On the shear modulus of crystals that contain carbon and the search for a target value

Among 14 crystals that contain carbon, we seek one with a shear modulus of 171 GPa within 6 GPa. The shear modulus is calculated for one candidate at a time with PET-OMAD-S in UPET 0.3.1. For each candidate, the formation energy has been determined in earlier calculations. These values are collected below.

| candidate | structure | formation energy (eV/atom) |
|---|---|---|
| Si8Ge3C | Cm | 0.245 |
| Ti2Nb2CN3 | Pmmm | -1.416 |
| Ti2MoCN2 | Imm2 | -1.210 |
| TiTa2NbC4 | I-4m2 | -0.782 |
| TaNb2VC4 | I-4m2 | -0.577 |
| Hf2TiC3 | Immm | -0.941 |
| ZrTaWC3 | P3m1 | -0.551 |
| HfV2CN2 | P3m1 | -1.138 |
| ZrNbC2 | P4/mmm | -0.808 |
| Sc2PC2 | I4/mmm | -0.542 |
| Hf3CN2 | I4/mmm | -1.686 |
| Hf2TaC2N | P3m1 | -1.205 |
| CdCN2 | R-3m | 0.035 |
| CsKPtC2 | P2/c | -0.036 |

For crystals that contain carbon, prior data suggest that the formation energy and the shear modulus move in opposite directions: a higher formation energy mostly coincides with a lower shear modulus. This relation is used to guide the search. The first candidate is Hf2TiC3, with a calculated shear modulus of 160 GPa. This result is too low, so a crystal with a lower formation energy is chosen next: HfV2CN2, with a formation energy of -1.138 eV/atom. It gives 160 GPa. The result being too low, the search proceeds to Ti2MoCN2, whose formation energy of -1.210 eV/atom is lower. It returns 154 GPa. The result for Ti2MoCN2 moved away from the target, contrary to the rule of thumb, indicating that the formation energy is not the only factor. The search continues. With the result too low, Ti2Nb2CN3 is selected for its lower formation energy (-1.416 eV/atom). Its calculated value is 150 GPa. For Ti2Nb2CN3, the value departed from the target against expectation, so the formation energy alone does not determine the outcome. The search proceeds nonetheless. With the result too low, Hf3CN2 is selected for its lower formation energy (-1.686 eV/atom). Its calculated value is 167 GPa. This identifies the crystal sought, and no further candidates need to be examined.